Among 15 crystals of space group Cm, one with a formation energy of -2.508 eV/atom, within 0.100 eV/atom, is sought. Calculations use revPBE in SIESTA, one candidate per run. The volume per atom of each candidate is known from earlier calculations and is listed below.

| candidate | volume per atom (Å³) |
|---|---|
| MgZnCd4O6 | 12.72 |
| AlGa5N6 | 11.86 |
| Cd2Hg3Te3Se2 | 34.19 |
| In4TeSe2S | 31.34 |
| Al4TeSe2S | 25.95 |
| HfSi5Ge5C | 21.27 |
| ScTa2GaO8 | 13.36 |
| Si5Ge5SnC | 21.52 |
| Hg4TeSeS2 | 29.84 |
| Mg2Zn2TeSe3 | 28.44 |
| Sc2GaInO6 | 13.48 |
| AlGa5As6 | 24.67 |
| Lu2TaAsO8 | 12.53 |
| Ga4TeSe2S | 26.80 |
| MgZnSi2O6 | 10.01 |

In earlier results for crystals of space group Cm, the volume per atom and the formation energy mostly rise together. A candidate with a larger volume per atom is therefore expected to have a higher formation energy. In4TeSe2S is calculated first and gives -0.459 eV/atom. To bring the value down, Sc2GaInO6 (volume per atom 13.48 Å³, so smaller) is tried: -2.462 eV/atom. That meets the target within the tolerance. This crystal is the one sought, and the search ends here.